### Progress on adjusting biaxial strain in the (0001) plane to bring the mean nearest-neighbour distance of HfSeS (P3m1) to a target value

We want to find the biaxial strain in the (0001) plane at which the mean nearest-neighbour distance of HfSeS (P3m1) comes to 2.615 Å, to within 0.002 Å, using PBE+D3(BJ) calculations in VASP. Only the settings -1.5, 0, +1.5 and +3 % are available for runs.

The search begins at +1.5 %, with a result of 2.602 Å. Our current value was too low. Physics helps here: stretching a crystal usually moves its atoms apart. That fixes the side of the next setting, +3 %, and the run there gave 2.614 Å. That result falls inside the tolerance, and the search ends after two runs.